Among 10 crystals that contain iodine, we seek one whose minimum direct gap is 2.1 eV, within 0.1 eV. Calculations with PBEsol in VASP check the candidates one at a time. These calculations start from structures that were already relaxed with PBE. For each candidate, the table shows its known mean atomic mass.

| candidate | mean atomic mass (u) |
|---|---|
| Cs2RbPb3I9 (P-3m1) | 141.0 |
| Cs2Pb2I3Br3 (Pmmm) | 130.1 |
| In3I2Br (P-6m2) | 113.0 |
| Na3ICl2 (P-3m1) | 44.5 |
| CsCdIF2 (Pmmm) | 82.0 |
| LiPbIO (C2/m) | 89.3 |
| CsMnI3 (P6_3/mmc) | 113.7 |
| CsTlIF2 (Imm2) | 100.4 |
| RbNaICl (P4mm) | 67.7 |
| Cs2Au2I3Cl3 (Fmm2) | 114.7 |

For crystals that contain iodine, earlier results point one way. When the mean atomic mass is higher, the minimum direct gap is mostly smaller. That helps decide which candidate to try.

We start with Cs2Au2I3Cl3. The result is 0.7 eV.

To bring the value up, we need a lower mean atomic mass. RbNaICl has 67.7 u and gives 3.7 eV.

A straight line through the last two results puts the target at a mean atomic mass of about 92.8 u. Of the crystals left, LiPbIO comes closest, at 89.3 u. It gives 2.4 eV.

A linear estimate points to a mean atomic mass near 94.3 u. The nearest remaining candidate is CsTlIF2, with 100.4 u. Its result is 2.0 eV.

That is close enough to 2.1 eV. The search among the crystals ends here.